**TiSi2 (Fddd): solving for the share of Si replaced by Ga at a given density of states near the Fermi level**

Find the share of Si replaced by Ga for which the density of states near the Fermi level of TiSi2 (Fddd) is 0.51 states/eV per atom, to within 0.01 states/eV per atom. The density of states near the Fermi level comes from WC calculations in SIESTA. The geometries come from an earlier relaxation with PBEsol, not from the method used for the values. The available settings are 0, 4.17, 6.25 and 25 %. There are no runs at any other setting.

The first calculation, at 0 %, yields 0.35 states/eV per atom. Too low at an extreme setting means the search can only move one way. The next run uses 4.17 % and returns 0.38 states/eV per atom.

A straight line through the last two runs reaches the target at about 22.2 %. The nearest available setting is 25 %, which gives 0.51 states/eV per atom. That is within the tolerance, so the search stops here.